**Search for a target density among crystals that contain phosphorus**

The question is which of 12 crystals that contain phosphorus has a density of 6.403 g/cm³, within 0.100 g/cm³. The density is calculated with LDA in the unnamed code, one candidate at a time.

For all candidates, the mean atomic mass is known beforehand, as shown below.

```
candidate         mean atomic mass (u)
Al5As3P2 (R3m)                    42.2
Al2InBP4 (R3m)                    37.9
Ga2In2P3F3 (R3)                   51.9
Nb4AsP3 (Cm)                      67.4
SrNbPS6 (P312)                    44.9
In4PN3 (P-43m)                    66.5
Ga6As3P2N (Cm)                    59.9
MnRhP4 (P2/m)                     47.0
Zn6As3P (R-3m)                    64.8
AlGa3SbP3 (Pmm2)                  56.4
Ga4B2Sb5P (P1)                    78.4
Ga4B2Sb3P3 (P1)                   63.2
```

Earlier results for crystals that contain phosphorus show that those with a higher mean atomic mass mostly have a higher density, and this trend guided the choice.

A calculation for Ga6As3P2N, the first candidate, yields 5.221 g/cm³.

The value being too low, the search turns to In4PN3, which has a higher mean atomic mass (66.5 u). Its calculated value is 6.429 g/cm³.

Its result meets the target of 6.403 g/cm³ within the tolerance, which identifies it as the crystal sought.